Using LDA in VASP, I compute the electron affinity of one candidate after another among 10 films with (11-20) faces until one is at 3.84 eV to within 0.10 eV. From earlier calculations I already have the band gap of each candidate:

```
candidate          crystal structure   film  band gap (eV)
Y2ScInN4(11-20)                 R-3m  6.7 Å            1.0
GaAgO2(11-20)                   P3m1  6.2 Å            0.8
YAlO3(11-20)                    P3m1  8.3 Å            2.3
CdHgAsI(11-20)                   R3m  4.4 Å            2.3
BaSrCuBrO2(11-20)                R3m  8.2 Å            1.5
Al2In3AsP4(11-20)                R3m  6.1 Å            0.5
GaInSbAs(11-20)                 P3m1  8.5 Å            1.0
Al5AsP4(11-20)                   R3m  7.8 Å            1.2
Li3Sb(11-20)                P6_3/mmc  6.8 Å            0.8
In4As3N(11-20)                   R3m  8.1 Å            0.6
```

From what I have seen before for films with (11-20) faces, the electron affinity tends to fall as the band gap rises. I pick candidates on that basis.

For Al2In3AsP4(11-20), the first candidate, the result is 5.03 eV.

To bring the value down I chose Al5AsP4(11-20), whose band gap of 1.2 eV is larger. Its result is 4.60 eV.

Above target. Next candidate: BaSrCuBrO2(11-20), band gap 1.5 eV, which is larger. It gives 1.78 eV.

Stopping the search. By the guiding rule and what I have computed, the band gap of the crystal I am after should sit between 1.2 eV and 1.5 eV. None of the remaining candidates lies there. Closest so far: Al5AsP4(11-20), at 4.60 eV.